**Tuning the volume per atom of Ga3As2P (P3m1) by biaxial strain in the (0001) plane**

For Ga3As2P (P3m1), we seek the biaxial strain in the (0001) plane at which the volume per atom equals 23.17 Å³ within 0.04 Å³, using SevenNet-0 calculations in SevenNet. For reference, the available settings are -1.5, -0.75, 0, +0.75 and +1.5 %, and no others.

The first run, at +0.75 %, gives 22.93 Å³. A value that is too low calls for a change of setting, and stretching a crystal usually gives it more volume. The next choice is +1.5 %, with a result of 23.15 Å³. This falls within the tolerance, so the search is complete.